# Screening of crystals that contain selenium for a target value of transverse speed of sound

The aim is to identify which of 15 crystals that contain selenium has a transverse speed of sound of 1.855 km/s, within 0.030 km/s. The transverse speed of sound is calculated for one candidate at a time with Stillinger-Weber in LAMMPS. The table below lists the volume per atom of the candidates, as determined in earlier calculations.

```
candidate           volume per atom (Å³)
ZnCd2HgSe3S (Pm)                    25.7
Cd4Hg2Se5S (P3m1)                   27.3
CdHg4Se5 (Imm2)                     28.1
Zn4CdTeSe4 (R3m)                    24.8
Cd6Te4SeS (P3)                      31.2
Zn6TeSe5 (P3m1)                     23.8
Zn3Cd2Te4Se (R3m)                   29.3
CdHgSeS (Pmm2)                      26.4
Zn5HgSe2S4 (P3m1)                   21.7
Zn3Hg3Se2S4 (P3m1)                  23.4
Zn2CdSe2S (Cm)                      23.4
Hg5Te4Se (Cm)                       32.5
Cd6Se5S (P31m)                      27.2
Zn4TeSe3 (P3m1)                     24.3
HgCdSe2 (R3m)                       27.9
```

The choice of candidates is guided by earlier results for crystals that contain selenium, in which a larger volume per atom mostly goes with a lower transverse speed of sound.

Starting with Zn3Hg3Se2S4, a value of 2.072 km/s was obtained. To bring the value down, the search moved to a larger volume per atom: ZnCd2HgSe3S, with 25.7 Å³, gave 2.196 km/s. The result for ZnCd2HgSe3S moved away from the target, contrary to the rule of thumb, so the volume per atom is evidently not the only factor. The search continues. As the last result is too high, CdHg4Se5, with a larger volume per atom (28.1 Å³), was calculated next and gave 1.644 km/s. A straight line through the last two results put the target at a volume per atom of about 27.2 Å³. Of the remaining candidates, Cd6Se5S came nearest (27.2 Å³) and gave 2.418 km/s. Joining the last two results by a straight line, the target corresponds to a volume per atom of approximately 27.9 Å³. The calculation for HgCdSe2, the nearest remaining candidate at 27.9 Å³, gave 1.874 km/s. This is within the tolerance of the target, so this crystal is the one sought, and the search was ended after five runs.